Finding the biaxial strain in the (100) plane at which YAl4GaN6 (Cm) has the desired mean nearest-neighbour distance

This search concerns YAl4GaN6 (Cm): which biaxial strain in the (100) plane brings its mean nearest-neighbour distance to 1.934 Å, within 0.001 Å? Each run is a calculation with PBEsol in VASP 6.6.1. The available settings are limited to 0, +1.5, +3 and +4.5 %, and no runs can be made at other values.

At 0 %, the first calculation yields 1.919 Å. As stretching a crystal usually moves its atoms apart, and the present result is too low, the setting +3 % lies on the appropriate side. Its run gives 1.931 Å. Going further in the same direction, to +4.5 %, gives 1.934 Å. The result lies within the tolerance of the target value, so the search is complete after three runs.